**Which strain along [001] under uniaxial stress gives BaTiO3 (C222_1) the wanted band gap**

To find the strain along [001] under uniaxial stress at which the band gap of BaTiO3 (C222_1) is 2.162 eV, within 0.006 eV, I ran a series of calculations with WC in SIESTA 5.4.2. The geometries come from an earlier relaxation with PBE, not from these calculations. Bear in mind that the calculations can be set up at 0, +0.5, +1 and +1.5 % and at no other settings.

The first run, at +0.5 %, gave 2.146 eV. The value was too low. A single run says nothing about the direction, so the second run went to +1.5 %, where the result was 2.206 eV. The last two runs, joined by a straight line, point to about +0.77 %. I ran the nearest setting available, +1 %, which came out at 2.176 eV. The search ended without a match. The target of 2.162 eV lies between the results for the neighbouring settings +0.5 % and +1 %, but neither comes within the tolerance. +1 % is the closer one, giving 2.176 eV. Interpolating linearly between the two, the target would be reached at about +0.77 %.